### The pressure at which TiPdSi2 (P2_1/m) reaches a set volume per atom

Runs with PBEsol in VASP are used to find the pressure at which TiPdSi2 (P2_1/m) reaches a volume per atom of 14.424 Å³. A deviation of up to 0.040 Å³ is accepted. Calculations are available only at 0, 3, 6 and 9 GPa.

At 0 GPa, the first run gives 14.681 Å³. A result that is too high calls for a change of setting. The change is chosen because pressure lowers the volume per atom. 3 GPa is taken next. It yields 14.400 Å³.

The target of 14.424 Å³ is reached within the tolerance. The search ends after two runs. Interpolation between the runs puts exactly 14.424 Å³ at about 2.74 GPa.